The aim was to find the share of Nb replaced by W at which the bulk modulus of Nb (bcc) reached 323.2 GPa within 7.0 GPa. This was determined from PBEsol calculations in VASP. The grid of settings comprised 0, 25, 50, 75 and 100 % only.

Starting at 25 %, we obtained 215.8 GPa. As the first result lay below the target and its dependence on the setting was not yet known, the next run was made at 0 %. This gave 184.4 GPa. As the last step had increased the distance to the target, the next run was made at 75 % instead, with the result 289.6 GPa. A linear estimate from the last two runs placed the target near 99 %, so the next run was made at 100 %, the closest available setting. It gave 326.3 GPa. The value was within the tolerance, and the search was complete after four runs.